We search for the pressure at which the mean nearest-neighbour distance of AlP (wurtzite) equals 2.332 Å within 0.003 Å, using PBEsol in Quantum ESPRESSO 7.5. Runs can only be done at 0, 2, 4 and 8 GPa. Nothing in between is available.

At 0 GPa, the first calculation yields 2.365 Å.
The value so far is too high. Since pressure usually brings the atoms closer together, the next run moves to 2 GPa, which gives 2.348 Å.
Joining the last two results by a straight line gives about 3.9 GPa for the target. At 4 GPa, the nearest setting, the result is 2.332 Å.
This meets the tolerance, which ends the search after three runs.